# Finding a crystal with a given transverse speed of sound among crystals that contain indium

The question is which of 13 crystals that contain indium has a transverse speed of sound of 4.79 km/s. A tolerance of 0.10 km/s is allowed. Each candidate is calculated one at a time with PET-MAD-S 1.6+D3(BJ) in UPET. Below, each candidate appears with its known mean atomic mass.

```
candidate,mean atomic mass (u)
AlGa2In3P6 (Cm),58.1
GaInAsN (P3m1),68.4
AlGaIn4As6 (Cm),83.8
AlGaIn2Sb4 (Pmm2),101.7
Y2ScInN4 (R3m),49.2
GaInAs2 (R3m),83.6
ScInN2 (I4_1/amd),46.9
Sc2In2As3F3 (C2),60.1
Ga2InSb3 (Imm2),103.3
AlGaIn2Sb4 (I-42m),101.7
Sc4AlIn3N8 (Cm),41.5
Sc5InN6 (C2/m),35.3
In3As2P (I-4m2),87.5
```

Among crystals that contain indium, a higher mean atomic mass mostly goes with a lower transverse speed of sound. Earlier results show this. We use it to pick the next candidate.

We start with GaInAsN. The result is 2.57 km/s. The result lies below the target. So we move to a lower mean atomic mass. Sc4AlIn3N8, with 41.5 u, gives 4.76 km/s. The result meets 4.79 km/s. So this crystal is the answer.